**Target shear modulus in crystals of space group R-3m**

The question is which of 13 crystals of space group R-3m has a shear modulus of 42.3 GPa, within 6.0 GPa. The shear modulus is calculated with r2SCAN in the unnamed plane-wave code, one candidate after the other. The following table gives the known volume per atom of the candidates. All values are from earlier calculations.

| candidate | volume per atom (Å³) |
|---|---|
| AlGaAu | 18.341 |
| Sc3GaN4 | 10.868 |
| TaV2B6 | 8.291 |
| SrNiCl6 | 24.359 |
| SrSi2 | 24.911 |
| Sc3AlN4 | 10.597 |
| Ca3MgC4N8 | 13.495 |
| SrNiBr6 | 30.480 |
| MgHgO2 | 13.327 |
| InCuO2 | 13.671 |
| K4CdP2 | 36.088 |
| La4ZrHf3O14 | 14.252 |
| SrNiF6 | 12.071 |

Among crystals of space group R-3m, a larger volume per atom mostly goes with a lower shear modulus. Earlier results show this, and the search uses it.

First we calculate K4CdP2. The shear modulus is 8.7 GPa.

This falls short. The next candidate, SrNiBr6, has a smaller volume per atom of 30.480 Å³. Its result is 6.8 GPa.

SrNiBr6 goes the wrong way. The volume per atom alone does not decide the result. We continue. Since the last result fell short of the target, SrSi2 was tried next, as its volume per atom of 24.911 Å³ was smaller. It gave 45.7 GPa.

This crystal meets the target of 42.3 GPa. The search ends here.